Exercise: at which biaxial strain in the (0001) plane does the band gap of La2AlFeO6 (R-3) reach 0.714 eV, within 0.003 eV? Calculations with PBE in the unnamed code answer this. Only the settings -1.5, -0.75, 0, +0.75 and +1.5 % can be used for runs.

Start at 0 %: the result is 0.681 eV. This is too low, and one run cannot show which way to go, so a second run is made at −0.75 %. It gives 0.653 eV. Drawing a straight line through the last two points puts the target near +0.88 %. We run the nearest setting, +0.75 %, and get 0.706 eV. The last step pointed the right way but stopped short. At +1.5 %, further on, the result is 0.720 eV. Result: no setting found. The neighbours +0.75 % and +1.5 % bracket 0.714 eV, both outside the tolerance, and +1.5 % comes closer, at 0.720 eV. Interpolating linearly, 0.714 eV would be reached at about +1.18 %.